Crystals of space group P4mm: picking a crystal with the desired density

The task is to find, among 11 crystals of space group P4mm, one whose density is 6.90 g/cm³ within 0.20 g/cm³. The density comes from r2SCAN calculations in VASP 6.6.1, run for one candidate at a time.

The following list gives the mean atomic mass of each candidate, known in advance.

```
candidate	mean atomic mass (u)
NbAlNiRu	70
In4Au3Sn	146
MnFeNi9Pt	70
Al2CuPt	78
BaSrZrHfO6	59
ZnPbO2	76
HgSn2Pb2Te5	149
NiIrSi2	77
TaNbCo3Ru3	94
BaNbNO2	55
TaVSi2As2	73
```

In earlier results for crystals of space group P4mm, the mean atomic mass and the density mostly rise together. A higher mean atomic mass therefore points to a higher density, and that guides the choice. Starting with NbAlNiRu, the calculated density is 8.34 g/cm³. That is too high, so the next pick has a lower mean atomic mass: BaNbNO2, with 55 u. It gives 6.27 g/cm³. The straight line through the two most recent results crosses the target at a mean atomic mass of about 60 u. BaSrZrHfO6, at 59 u, is the closest candidate left and gives 6.83 g/cm³. That is within the tolerance, so this crystal is the one being looked for.